## Which pressure gives Zr (hcp) the right maximum zone-centre phonon frequency without LO shift

So, for Zr (hcp): which pressure brings its maximum zone-centre phonon frequency without LO shift to 161.8 cm⁻¹, to within 1.0 cm⁻¹? We'll work it out with PBEsol, using Quantum ESPRESSO. The runs are limited to 0, 1.5, 3 and 4.5 GPa, with nothing in between.

First try: 4.5 GPa, which gives 181.8 cm⁻¹. Too high on the first try, and that was at the end of the range, so there is nothing further in that direction. We go to 3 GPa, which comes out at 175.6 cm⁻¹. From a straight line through the last two runs, the target should be around -0.3 GPa. We run at 0 GPa, the nearest available setting, and get 162.0 cm⁻¹. So we're within the tolerance, and that ends the search.